# A screen of point defects in crystals that contain hafnium by maximum gap near the Fermi level

The runs below search 12 point defects in crystals that contain hafnium for one whose maximum gap near the Fermi level is 2.76 eV, allowing 0.10 eV either way. Each run covers one candidate and uses PBEsol in GPAW. Listed below is the distance to the site's neighbours for each candidate, known from calculations carried out earlier.

```
candidate   crystal structure                             defect  mean distance to neighbours (Å)
HfGeO4                 Pmn2_1          V-doped, cell of 24 atoms                            1.948
ZrHfO4                 P2_1/m                            6.25% F                            2.215
HfFe2MoSb2                R3m         Zr-doped, cell of 24 atoms                            2.828
Hf2Si3C5                 P3m1          B-doped, cell of 30 atoms                            2.042
Zr3HfO8                  Pmm2          Y-doped, cell of 24 atoms                            2.238
ZrHf2S6                     –   P-doped, sheet, cell of 27 atoms                            2.550
ZrHfTiSe6                   –  Bi-doped, sheet, cell of 36 atoms                            2.866
HfSiO4                  F-43m         Al-doped, cell of 24 atoms                            1.753
HfSiC2                   P3m1                              25% N                            1.978
HfGeSn2N4                  Cm                             25% Sb                            2.167
HfTi3O8                  Cmmm                            6.25% N                            2.026
HfSeS                       –                     8.33% P, sheet                            2.495
```

Among point defects in crystals that contain hafnium, earlier results suggest that the maximum gap near the Fermi level mostly falls as the distance to the site's neighbours rises. The search uses this to choose the next candidate. For the first candidate, P-doped ZrHf2S6, the calculation gives 0.79 eV. The last result is too low, so a crystal with a smaller distance to the site's neighbours is next: B-doped Hf2Si3C5, whose distance to the site's neighbours is 2.042 Å. It gives 0.81 eV. Too low, so the next choice is Al-doped HfSiO4, whose distance to the site's neighbours is smaller (1.753 Å). The result is 4.79 eV. Drawing a straight line through the last two points gives a distance to the site's neighbours of roughly 1.900 Å for the target, and the nearest remaining candidate, V-doped HfGeO4 (1.948 Å), yields 1.09 eV. The closest result in this search was 1.09 eV, for V-doped HfGeO4. According to the results and the rule used to choose candidates, the wanted crystal would need a distance to the site's neighbours between 1.753 Å and 1.948 Å. Among the candidates not yet tried, none lies in that range, so the search closes without a match.